# Finding the biaxial strain in the (001) plane that gives InAs (zinc blende) a target density

At which biaxial strain in the (001) plane does the density of InAs (zinc blende) reach 5.70 g/cm³, within 0.01 g/cm³? Calculations with r2SCAN+D3(BJ) in the unnamed plane-wave code answer this. Only the settings -2.4, -1.6, -0.8 and 0 % are available for runs.

At 0 %, the first calculation gives 5.61 g/cm³.

With the value too low, the search moves toward −0.8 % because stretching a crystal usually lowers its density. That run gives 5.65 g/cm³.

The linear estimate from the last two runs is about −1.80 %. The next run uses the nearest available setting, −1.6 %, and gives 5.69 g/cm³.

The result lies within the tolerance of the target, and the search stops after three runs.